### Finding the biaxial strain in the (001) plane that gives Zr3HfO8 (C222) the desired density

At which biaxial strain in the (001) plane does the density of Zr3HfO8 (C222) come to 5.398 g/cm³, within 0.006 g/cm³? The question was answered with MACE-MPA-0 calculations carried out in MACE 0.3.16. Runs are available at 0, +0.75, +1.5 and +2.25 % and at no other settings, which means the setting in question can only be one of these.

A first calculation at 0 % yields 5.418 g/cm³. It is known that stretching a crystal usually lowers its density. With the current value too high, this pointed the search toward +1.5 %, and the run there gave 5.355 g/cm³. Drawing a straight line through the two most recent points puts the target at roughly +0.48 %, and the run at +0.75 %, the nearest available setting, yields 5.386 g/cm³. The search ended without a setting inside the tolerance. Between the neighbouring settings 0 % and +0.75 %, the results bracket 5.398 g/cm³, yet both miss it by too much. The closest is +0.75 % with 5.386 g/cm³, while linear interpolation places the target near +0.47 %.